The task is to find the strain along [100] under uniaxial stress at which Mn6ZnSnC2 (P4/mmm) has a density of states near the Fermi level of 0.89 states/eV per atom, allowing a deviation of 0.01 states/eV per atom. To do so, we perform calculations with PBEsol in VASP. In the present case, a calculation can be run at 0, +1.2, +2.4 and +3.6 % only.

At 0 %, the calculated value is 0.82 states/eV per atom. With the first run at an end of the range and its result too low, the remaining candidates lie on one side. +1.2 % is run next and gives 0.85 states/eV per atom.

A straight line through the last two results reaches the target at about +2.8 %. The nearest available setting is +2.4 %, which gives 0.89 states/eV per atom. Since this value is close enough to the target of 0.89 states/eV per atom, the search is complete. It took three runs.